This search looks for the biaxial strain in the (0001) plane that brings the minimum direct gap of Ga2SeS (P-6m2) to 1.4 eV (tolerance 0.1 eV). Calculations use LDA in GPAW. The available settings are limited to -3.6, -2.4, -1.2 and 0 %, and the answer must be sought among these.

We started at -3.6 % and got 2.0 eV.
Since the first run already used an extreme setting and its value was too high, the search can only move one way. -1.2 % is next and gives 1.4 eV.
This falls within the tolerance of the target, and the search ends after two runs.